**Finding a target shear modulus among crystals that contain barium**

Here we search 14 crystals that contain barium for a shear modulus of 16.79 GPa, allowing 3.00 GPa. The calculations use MACE-MPA-0 in MACE 0.3.16 and treat one candidate at a time.

From earlier calculations, the formation energy of each candidate is already known. The values are listed below.

| candidate | structure | formation energy (eV/atom) |
|---|---|---|
| BaCu2B2O6 | I4/mcm | -2.04 |
| Ba2CdO3 | Pnma | -2.16 |
| Ba3Nb2SnO9 | P4/mmm | -2.72 |
| Ba3CaSb2O | P4/mmm | -1.19 |
| Ba2HfNbO6 | Fm-3m | -3.19 |
| Ba3Zr2Te7 | I4/mmm | -1.26 |
| BaSr2Ti2SnO9 | P3m1 | -2.95 |
| Ba3ZrPb2O9 | P-3m1 | -2.36 |
| BaLi9Co2 | P6/mmm | 0.25 |
| BaSrSb2O6 | Cm | -2.17 |
| Ba3HfSnO7 | I4mm | -2.90 |
| BaSrHfSnO6 | P4/nmm | -2.93 |
| BaMgS2 | R-3m | -1.62 |
| BaSrRhO4 | I4mm | -2.05 |

To choose among the candidates, we use a trend seen in earlier results for crystals that contain barium: those with a higher formation energy mostly show a lower shear modulus.

The first candidate is Ba3Nb2SnO9, and its shear modulus comes out as 74.10 GPa.

Since the value is too high, the next candidate should have a higher formation energy. We take Ba3CaSb2O, with -1.19 eV/atom, which gives 6.58 GPa.

A linear estimate gives a formation energy of about -1.42 eV/atom. Among the remaining candidates, Ba3Zr2Te7 comes closest at -1.26 eV/atom. It gives 15.97 GPa.

With this, the target of 16.79 GPa is met, and the search among the crystals ends.